Using PBE in Quantum ESPRESSO, I searched for the biaxial strain in the (110) plane at which RbBr (rock salt) has a minimum direct gap of 4.125 eV, to within 0.008 eV. The available runs cover -1.5, 0, +1.5 and +3 % and nothing in between.

At -1.5 % the result is 4.217 eV. My first run used a setting at one end of the available range, and the value came out too high. That left only the settings on one side. I ran +1.5 % next, and it gave 4.125 eV. This lies close enough to the target of 4.125 eV, and I stopped after two runs.